This search looks among 15 crystals of space group P4/mmm that contain molybdenum for one whose maximum zone-centre phonon frequency without LO shift is 174 cm⁻¹ within 20 cm⁻¹, calculating candidates one by one with MACE-MPA-0 in MACE 0.3.16. Each candidate's mean atomic mass, already known, appears in the table below.

| candidate | mean atomic mass (u) |
|---|---|
| W2MoO9 | 51 |
| CrMoC2 | 43 |
| ZrMoC2 | 53 |
| NbCo6Mo | 68 |
| PtMo | 146 |
| HfMo3N4 | 65 |
| Ti2NiMo | 63 |
| Ba2MoGeO6 | 54 |
| Co2RhMo | 79 |
| Ta5Mo3 | 149 |
| WMoSi2Ge2 | 80 |
| FePt2Mo | 135 |
| HfMoC2 | 75 |
| Co2RuMo | 79 |
| TiMoC2 | 42 |

Previous results for crystals of space group P4/mmm that contain molybdenum suggest that their maximum zone-centre phonon frequency without LO shift mostly falls as the mean atomic mass rises, being lower where the mean atomic mass is higher. This relation guided which candidates were tried. The search starts with Ti2NiMo, for which the maximum zone-centre phonon frequency without LO shift is 277 cm⁻¹. To bring the result down, we choose a crystal with a higher mean atomic mass, WMoSi2Ge2 at 80 u, which gives 378 cm⁻¹. With WMoSi2Ge2, the result moves away from the target despite the rule of thumb, so the mean atomic mass is not the only factor. The search goes on. To bring the result down, we choose a crystal with a higher mean atomic mass, FePt2Mo at 135 u, which gives 233 cm⁻¹. With the result too high, the search moves to PtMo, whose mean atomic mass of 146 u is higher, and obtains 168 cm⁻¹. Since this result lies within the tolerance, the crystal is the one sought, and no further candidates were needed.